# Which strain along [0001] under uniaxial stress gives MoSeS (P-6m2) the uniaxial stress we want?

In this exercise, we look for the strain along [0001] under uniaxial stress at which MoSeS (P-6m2) has a uniaxial stress of 0.61 GPa, to within 0.07 GPa. The calculations use PBE+D3(BJ) in GPAW. The settings you can choose from are -1, -0.5, +0.5 and +1 %, and nothing in between can be run.

At +0.5 %, the first calculation gives 0.32 GPa. We move to +1 %, since the value so far is too low and more stretching needs more tensile stress. This run gives 0.61 GPa. The result is within the tolerance, and the search is finished after two runs.